The task is to find, among 12 single layers that contain nitrogen, a crystal with a band gap of 2.90 eV, within 0.10 eV. Candidates are calculated one at a time with PBE in VASP. Previously calculated values of mean nearest-neighbour distance are as follows.

```
candidate  mean nearest-neighbour distance (Å)
Zn2NCl                                  2.0692
TaBrN                                   2.2922
Ga2NCl                                  2.0043
B2PN                                    1.5636
AlN                                     1.8049
In2NCl                                  2.2095
Al2NCl                                  1.9477
ZrBrN                                   2.3614
Ge2NCl                                  2.1316
Zn2NF                                   1.9889
NbBrN                                   2.2906
B4PN3                                   1.5178
```

Among single layers that contain nitrogen, those with a larger mean nearest-neighbour distance have mostly had a smaller band gap in earlier results, and the search uses this as a guide.

The first candidate is In2NCl, with a calculated band gap of 0.91 eV. The value lies below the target, so AlN, whose mean nearest-neighbour distance is smaller at 1.8049 Å, is calculated next. It gives 2.90 eV. At 2.90 eV, the result for AlN meets the target. In total, two runs were made.